The question is which of 12 crystals that contain lithium has a density of 6.2 g/cm³ to within 0.2 g/cm³. The density is obtained candidate by candidate from PBEsol calculations in the unnamed code. The table below gives the mean atomic mass of each candidate, which is already known.

```
candidate           mean atomic mass (u)
KLiTa2O6 (R3)                         50
LiTiPt2 (Heusler)                    111
LiHf4CuS8 (F-43m)                     74
LiTi2 (P6_3/mmc)                      34
NaLiAl2O4 (C222_1)                    18
Ca2LiPt (R3m)                         71
LiAuRe2O8 (I-4)                       59
KLi3Tl2I3Br3 (Cm)                     91
Li8Se3SO16 (P1)                       21
LiWSbO6 (Imma)                        45
Li2WSnO6 (P4/m)                       41
Sr2LiReO6 (Fm-3m)                     46
```

For crystals that contain lithium, earlier results indicate that the mean atomic mass and the density mostly rise together, with a higher mean atomic mass going with a higher density. We let this guide the search.

1. We start with LiTi2 and obtain a density of 3.6 g/cm³.
2. As this falls short, the next choice is LiAuRe2O8, whose mean atomic mass of 59 u is higher, and its result is 7.4 g/cm³.
3. The linear estimate from the last two results is a mean atomic mass of roughly 51 u. Among those left, KLiTa2O6, at 50 u, is nearest, and its calculation gives 6.8 g/cm³.
4. Taking the last two results as points on a straight line places the target at a mean atomic mass near 41 u. With 41 u, Li2WSnO6 is the nearest remaining candidate. It gives 6.1 g/cm³.

This crystal satisfies the target of 6.2 g/cm³, which ends the search.